Pressure as a means of setting the change in volume per atom of Cd3Cu3P4 (P-42m)

Using GPAW with PBE, we determine the pressure at which the change in volume per atom of Cd3Cu3P4 (P-42m) comes to -2.552 %, allowing a tolerance of 0.300 %. Runs are limited to 2, 4, 6 and 8 GPa, and no intermediate settings are available.

Starting at 8 GPa, we obtain -8.596 %. A value that is too low at the outermost setting leaves only one direction for the search. The next run therefore used 4 GPa, and the value obtained was -4.847 %.

Drawing a straight line through the two most recent points gives about 1.6 GPa for the target. The closest setting we can use is 2 GPa, and it yields -2.605 %. The result is within the tolerance of the target value, so no further runs are needed.

All runs mentioned in this section appear in the table that follows, arranged in the order of their execution.

| pressure (GPa) | change in volume (%) |
|---|---|
| 8 | -8.596 |
| 4 | -4.847 |
| 2 | -2.605 |